# Looking through films that contain cobalt for a given surface energy

The question is which of 11 films that contain cobalt has a surface energy of 2.32 J/m², within 0.05 J/m². The surface energy is calculated for one candidate at a time with r2SCAN in VASP. Earlier calculations already give the mean nearest-neighbour distance for every candidate. These values are collected in the following table.

```
candidate          crystal structure    film  mean nearest-neighbour distance (Å)
FeCo3(111)                Cu3Au type   4.0 Å                               2.4061
CoNiSiGe(110)                   Pmm2   4.4 Å                               2.3292
Cs2ScCoBr6(10-10)              P-3m1  13.1 Å                               2.8581
CoNi2Si6(100)                 I4/mmm   3.8 Å                               2.2787
CoWP(001)                       Pnma   6.7 Å                               2.2346
HfCoNiSi2(010)                  C2/m   3.7 Å                               2.2781
CoPtSi2(001)                    P2_1   9.4 Å                               2.3296
CoNiSi4(11-20)                  R-3m   5.7 Å                               2.2906
CoNiPdSi6(100)                  Imm2   7.7 Å                               2.3282
CoSi2(111)                  fluorite  12.3 Å                               2.2808
CoPtSiGe(100)                 Pmn2_1   5.2 Å                               2.2962
```

For films that contain cobalt, earlier results suggest that a larger mean nearest-neighbour distance mostly goes with a lower surface energy, and the choice of candidates follows this.

Starting with CoWP(001), the surface energy is 2.59 J/m². Above target. The next choice is CoPtSiGe(100), with a larger mean nearest-neighbour distance of 2.2962 Å, giving 1.81 J/m². A linear estimate from the last two results gives a mean nearest-neighbour distance of about 2.2559 Å. The closest remaining candidate is HfCoNiSi2(010) (2.2781 Å). Its result is 2.32 J/m². This is the crystal that was looked for, so the search ends here.